## Share of Sc replaced by Ga required for a target density in Sc3AlO6 (R3)

Sought: the share of Sc replaced by Ga that gives Sc3AlO6 (R3) a density of 5.08 g/cm³ ± 0.09 g/cm³. Method: MACE-MPA-0. Program: MACE. Calculations are available only at 0, 33.3, 66.7 and 100 %.

Run 1: 0 %, result 3.87 g/cm³. Run 1 was placed at a boundary setting and returned a value below the target. All remaining candidates lie on one side of it. The next run, at 66.7 %, returned 5.03 g/cm³. This meets the target within the tolerance. No further runs were made.